The aim is to determine the pressure at which the minimum direct gap of CaS (rock salt) reaches 3.108 eV to within 0.005 eV. The question is addressed through calculations with PBE in Quantum ESPRESSO 7.5. Runs were possible at 0, 1, 2, 3 and 4 GPa only, and the discussion below is confined to these settings.

The search begins at 0 GPa, where the result is 3.183 eV. An extreme setting was chosen for the first run, and the result exceeds the target. Consequently the search is confined to one side of the range. The next run, at 1 GPa, returns 3.157 eV. From the last two runs, a linear estimate gives about 2.9 GPa. Of the available settings, 3 GPa lies closest, and it yields 3.105 eV. The deviation from the target is within the tolerance. The search is accordingly complete after three runs.